Using PBEsol in VASP, we look for the strain along [001] under uniaxial stress at which the volume per atom of HfTiPb2O6 (P4mm) comes to 13.261 Å³, with a tolerance of 0.006 Å³. We can only run the calculations at -1, -0.5, 0, +0.5 and +1 %.

We start at 0 % and obtain 13.276 Å³. The current value is too high, and stretching a crystal usually gives it more volume. The next setting is therefore -0.5 %. It returns 13.244 Å³. The search ends here without a setting that works. Between -0.5 % and 0 % the result crosses 13.261 Å³, but both values fall outside the tolerance. Of the two, 0 % comes closest with 13.276 Å³. A straight line between them hits the target at roughly -0.23 %.